Task: find the shear strain between [010] and [100] at which CoGe (C2/m) has a mean nearest-neighbour distance of 2.382 Å (tolerance 0.001 Å). Calculations are run with PBE in VASP 6.6.1. Only the settings 0, +1.5, +3 and +4.5 % are available for calculation.

A first run at 0 % gives 2.397 Å. The first run was made at an end of the available range and gave a value that was too high, so only settings on one side remain. +3 % was run next and gave 2.382 Å. This meets the target of 2.382 Å within the tolerance. No further runs were made.